### Tuning the density of CaSe (rock salt) through the pressure

This study searches for the pressure that brings the density of CaSe (rock salt) to 4.38 g/cm³, to within 0.04 g/cm³, using PBE calculations in the unnamed plane-wave code. Only the settings -2, -1, 0, 0.3, 0.7, 1.5, 3, 5, 7.5 and 10 GPa were available for the runs.

A first calculation at 0 GPa returns 3.74 g/cm³.

At this point the result is too low. It is known that pressure raises the density. This points the search toward 1.5 GPa, where the value is 3.85 g/cm³.

From the last two runs, a linear estimate puts the target at about 8.73 GPa. The closest setting available is 7.5 GPa, and there the result is 4.22 g/cm³.

A straight line through the last two runs reaches the target at about 10.09 GPa. The nearest available setting is 10 GPa, which gives 4.36 g/cm³.

That value is close enough to the target of 4.38 g/cm³, and no further runs are needed.